Search among crystals of four elements for a specified value of the effective electron mass

The task is to identify which of 9 crystals of four elements has an effective electron mass of 0.25 mₑ within 0.01 mₑ. Candidates are calculated one after another with EV93, using VASP. The geometries were not relaxed in these calculations but had been optimized earlier with HSE06.

For each candidate, the band gap has been obtained in earlier calculations. These values are collected in the table below.

```
candidate  structure  band gap (eV)
AlGaAg2S4     P222_1          2.107
Lu2CdSiO6        R-3          3.610
ZnGa4As4S        R3m          1.073
Mg2InCuS4      I-42m          1.616
ZnIn4As4S        R3m          0.359
In2CdSiO6        R-3          1.695
Y2CdSiO6         R-3          4.042
AlGaAg2S4        I-4          2.149
Ca2SiGeO6      Fm-3m          2.536
```

The choice of the next candidate was guided by earlier results for crystals of four elements, according to which the effective electron mass mostly rises with the band gap. The first candidate is ZnIn4As4S, for which an effective electron mass of 0.04 mₑ is obtained. A crystal with a larger band gap is required because the result lies below the target. AlGaAg2S4 (P222_1), with a band gap of 2.107 eV, is calculated next and gives 0.25 mₑ. This crystal is thus the one sought, and no further candidates were calculated. In total, two runs were made.